Among 10 elemental crystals, which one has a Young's modulus of 12 GPa to within 3 GPa? We calculate the Young's modulus with LDA in SIESTA 5.4.2, taking one candidate at a time.

Earlier calculations provide the mean nearest-neighbour distance of every candidate. These values are collected in the following table.

```
candidate  structure  mean nearest-neighbour distance (Å)
As              R-3m                                2.550
In               fcc                                3.265
Se            P3_121                                2.508
Rh               fcc                                2.658
Mg              R-3m                                3.119
Ge             Pm-3m                                2.673
Al               hcp                                2.811
Si              Cmcm                                2.336
Mg               bcc                                3.028
Si             Pm-3m                                2.505
```

Among elemental crystals, a larger mean nearest-neighbour distance mostly goes with a lower Young's modulus, as earlier results show. This tells us which candidates to try first. We begin with Mg (R-3m), whose Young's modulus comes out at 58 GPa. The result lies above the target, and we therefore turn to a crystal with a larger mean nearest-neighbour distance: In, whose mean nearest-neighbour distance is 3.265 Å. It gives 11 GPa. With this value inside the tolerance, the search is complete after two runs, and this crystal is the one sought.